Which of 13 crystals of three elements has a band gap of 3.82 eV, within 0.20 eV? We calculate the band gap with HSE06 in VASP 6.6.1, one candidate at a time. For the structure relaxation, PBEsol was used, which is not the method behind the values shown here.

The table below lists the mean atomic mass of each candidate, which is already known.

| candidate | structure | mean atomic mass (u) |
|---|---|---|
| YScF6 | Fm-3m | 31.0 |
| Mg3ZnO4 | C2/m | 25.3 |
| AlCuTe2 | I-42d | 86.4 |
| CuAuO | Cmme | 92.2 |
| InAgSe2 | P-4m2 | 95.2 |
| GaAl3As4 | Amm2 | 56.3 |
| NaInO2 | R-3m | 42.5 |
| Na3TaS4 | P-43m | 47.3 |
| HfTi3O8 | C222 | 37.5 |
| Os4GeSn3 | R3 | 148.7 |
| BaAuP | P6_3/mmc | 121.8 |
| Mg2ZnS3 | P-3m1 | 35.0 |
| CdSnS2 | P-6m2 | 73.8 |

Earlier results for crystals of three elements show that those with a higher mean atomic mass mostly have a smaller band gap. We use this to guide the choice of the next candidate. The search starts with Mg3ZnO4, which gives 5.08 eV. Too high. The next choice is NaInO2, with a higher mean atomic mass of 42.5 u, and it yields 3.55 eV. Drawing a straight line through the previous two points, the target should be near a mean atomic mass of 39.5 u. The nearest remaining candidate is HfTi3O8, at 37.5 u, which gives 3.76 eV. Since this is close enough to 3.82 eV, we have found the crystal and stop here after three runs.